Crystals of space group Im-3m screened for a target elastic constant C44

Calculations with MACE-MPA-0 in MACE are used to identify which of 15 crystals of space group Im-3m has an elastic constant C44 of 49 GPa, to within 5 GPa. They are done one candidate at a time.

The following table gives the mean nearest-neighbour distance of the candidates, as obtained in earlier calculations.

| candidate | mean nearest-neighbour distance (Å) |
|---|---|
| V7Rh | 2.5953 |
| Ta7W | 2.8553 |
| Ti3AlCo4 | 2.5473 |
| Mn3AlCo4 | 2.4832 |
| Al5Co3 | 2.5252 |
| Mn3AlPt4 | 2.6869 |
| Nb3W5 | 2.7927 |
| AgTe3 | 3.0711 |
| Nb7W | 2.8547 |
| AgSe3 | 2.7956 |
| V7Cu | 2.5703 |
| Fe4Co3Ni | 2.4750 |
| TaW7 | 2.7647 |
| Ca3Cu8 | 2.6301 |
| NiCu7 | 2.4920 |

The choice is guided by earlier results for crystals of space group Im-3m, which show that those with a larger mean nearest-neighbour distance mostly have a lower elastic constant C44. Starting with Ca3Cu8, the elastic constant C44 is found to be 34 GPa. Too low. We move to a smaller mean nearest-neighbour distance and take V7Cu, whose mean nearest-neighbour distance is 2.5703 Å. The result is 53 GPa. This crystal is therefore the one that was sought, and the search ends here.